# Finding the strain along [100] under uniaxial stress that gives BaTiO3 (P4mm) a target transverse strain

The target is a transverse strain of 0.84 % for BaTiO3 (P4mm), with a tolerance of 0.07 %. We vary the strain along [100] under uniaxial stress and compute each setting with PBEsol in the unnamed plane-wave code. We restrict the calculations to the settings -2, -1, +1 and +2 %, since the setup admits no others.

We begin with a run at −1 %. It gives 0.38 %.
The current value is too low. Since a crystal that is stretched in one direction usually shrinks across it, the search moves to −2 %, which gives 0.81 %.
That meets the tolerance, so no further run is needed.